Which of 9 crystals that contain cobalt has a formation energy of 0.27 eV/atom, within 0.03 eV/atom? We calculate the formation energy with rSCAN in GPAW 26.7.0, one candidate at a time. The table below lists the volume per atom for every candidate, taken from earlier calculations.

```
candidate              volume per atom (Å³)
CoSi (P6_3/mmc)                      14.611
AlCo2Si2 (P-3m1)                     12.096
AlGa2Co2 (P-3m1)                     13.355
CoSi (P2_13)                         10.622
ZnAlCo (half-Heusler)                14.530
CoSi (zinc blende)                   16.191
AlCo2Ge2 (P-3m1)                     13.240
CoSi (CsCl type)                     10.651
CoSi (rock salt)                     12.452
```

For crystals that contain cobalt, previous results indicate that volume per atom and formation energy mostly rise together, so that a larger volume per atom points to a higher formation energy. This serves as a guide in the search.

We begin with CoSi (P2_13), which gives -0.47 eV/atom.

The value lies below the target. We therefore choose ZnAlCo, with a larger volume per atom of 14.530 Å³, and obtain 0.08 eV/atom.

The last two results, joined by a straight line, point to a volume per atom of about 15.880 Å³. Of the candidates left, CoSi (zinc blende) (16.191 Å³) comes closest, and its calculation returns 0.55 eV/atom.

Drawing a straight line through the two latest results, we expect the target at a volume per atom of roughly 15.201 Å³. CoSi (P6_3/mmc), with 14.611 Å³, lies nearest among the rest. It yields 0.26 eV/atom.

With this crystal the search reaches its goal. It takes four runs in all.